At which pressure does the mean nearest-neighbour distance of LuAuGe (P6_3mc) reach 2.69 Å, within 0.01 Å? Calculations with r2SCAN in the unnamed code answer this. Runs are possible only at 0, 4, 8 and 12 GPa.

At 0 GPa, the first calculation gives 2.72 Å.

With the value too high, the search moves toward 4 GPa because pressure usually brings the atoms closer together. That run gives 2.70 Å. The result lies within the tolerance of the target, and the search stops after two runs.